We want the biaxial strain in the (100) plane that brings the density of Sr2MoO4 (I4/mmm) to 5.85 g/cm³, allowing 0.01 g/cm³ either way. Calculations with PBEsol in the unnamed plane-wave code settle this. Calculations are only available at the following settings: -1.6, -0.8, 0, +0.8 and +1.6 %.

Our first run is at 0 % and gives 5.78 g/cm³. With the value too low at this point, the physics helps: stretching a crystal usually lowers its density. Following that, the next setting is −1.6 %, which gave 5.92 g/cm³. From a straight line through the two latest points, the target should lie near −0.80 %. At −0.8 %, the nearest available setting, we get 5.85 g/cm³. This is close enough to the target of 5.85 g/cm³, and the search ends after three runs.